The question taken up next concerns SiSn3O8 (R-3): which biaxial strain in the (0001) plane gives it a band gap of 0.52 eV, to within 0.01 eV? It is settled by calculations with optB88-vdW in SIESTA 5.4.2. Calculations are available at -1, -0.5, +0.5 and +1 % and at no other settings.

The search opens with a run at +0.5 %, which gives 0.58 eV.

This is too high. Since a single run does not show in which direction to move, a second run is made at -1 %. It gives 0.76 eV.

The linear estimate from the last two runs is about +1.00 %, and the nearest available setting, +1 %, yields 0.53 eV.

With this result inside the tolerance, the search stops here, having taken three runs.